For Y3ScO6 (R3), the biaxial strain in the (10-10) plane was sought at which the density equalled 5.17 g/cm³ to within 0.01 g/cm³. The density was calculated with LDA using SIESTA 5.4.2. Runs were possible only at the following settings: -0.5, 0, +0.5 and +1 %.

A first calculation was carried out at 0 % and gave 5.14 g/cm³. The current value was too low, and because stretching a crystal usually lowers its density, the search turned to the side this implied. At −0.5 % the result was 5.17 g/cm³. This met the target of 5.17 g/cm³ within the tolerance, and no further runs were made.